### Searching crystals that contain selenium for a target elastic constant C11

For 13 crystals that contain selenium, RPBE calculations in SIESTA determine the elastic constant C11 one crystal at a time until one matches 79.7 GPa within 1.0 GPa.

Earlier calculations give the volume per atom of each candidate, listed below.

```
candidate           volume per atom (Å³)
Cd2SeS (P-4m2)                    28.489
HgSe (zinc blende)                30.888
MgSe (zinc blende)                28.237
CdHgSeS (P3m1)                    30.081
Mg2SeS (P-4m2)                    26.111
ZnSe (zinc blende)                24.515
Zn2SeS (P-4m2)                    22.485
ZnHgSeS (R3m)                     25.892
Mg2Zn3Cd2Se7 (R3m)                27.328
MgCd3Se2S2 (P3m1)                 28.054
CdPb2Se3 (P-3m1)                  29.291
MgZnSeS (R3m)                     24.416
ZnCdSeS (R3m)                     25.602
```

This trend holds for crystals that contain selenium in earlier results: as the volume per atom gets larger, the elastic constant C11 mostly gets lower. It guides which candidate comes next.

The search begins with ZnSe, which gives 80.9 GPa. That is too high, so the next candidate has a larger volume per atom: ZnCdSeS, at 25.602 Å³. It gives 82.3 GPa. The rule of thumb fails for ZnCdSeS, whose result moves away from the target. Other factors besides the volume per atom matter. Since the value is too high, we move to a larger volume per atom and calculate Mg2SeS (26.111 Å³), which yields 79.8 GPa. That matches the target of 79.7 GPa within the tolerance, and the search ends after three runs.